Target: a transverse strain of -0.063 % ± 0.020 % for SiC (P6_3mc). Setting varied: strain along [1-100] under uniaxial stress. Method: PET-OMAD-S in UPET 0.3.1. Runs are available only at -1, -0.5, +0.5 and +1 %.

We begin at -0.5 % and obtain 0.085 %. The current value is too high, and a crystal that is stretched in one direction usually shrinks across it. This points to +1 % as the next setting. It gives -0.150 %. A linear estimate from the last two runs puts the target near +0.44 %. The closest setting available is +0.5 %, and it yields -0.074 %. The run at +0.5 % gives -0.074 %, which meets the target. In total, three runs were needed.